**Finding the pressure that gives CaO (rock salt) a chosen minimum direct gap**

For CaO (rock salt), the question is at which pressure the minimum direct gap reaches 3.840 eV, within 0.004 eV. Calculations with WC in PySCF answer it one run at a time. The atomic positions and cell shapes come from an earlier relaxation with r2SCAN, a different method from the one used for the values themselves. It helps to keep in mind that the calculations cover just 0, 4, 8 and 12 GPa, and nothing beyond these settings.

We begin at 0 GPa, which gives 3.894 eV. The first run already used a setting at one end of the available range, and its result came out too high. That leaves only settings on one side to try, so the next run uses 8 GPa. It gives 3.841 eV. That result lies within the tolerance, and the search ends here, after two runs.